The aim is to find the shear strain between [100] and [001] at which the onset of strong absorption of BaTiO3 (P4mm) comes to 2.840 eV, within 0.008 eV. Calculations with PBEsol in VASP are used for this. Only the settings 0, +1.8, +3.6 and +5.4 % are available for runs.

Starting at 0 %, the result is 2.723 eV.

Since the first run was made at an extreme setting and returned a value that was too low, the search can continue in one direction only. The next run used +1.8 % and gave 2.808 eV.

The last step went the right way but not far enough, so the next run is at +5.4 %. It gives 2.887 eV.

A straight line through the last two runs reaches the target at about +3.3 %. The nearest setting available is +3.6 %, which gives 2.844 eV.

This is within the tolerance, and the search ends here.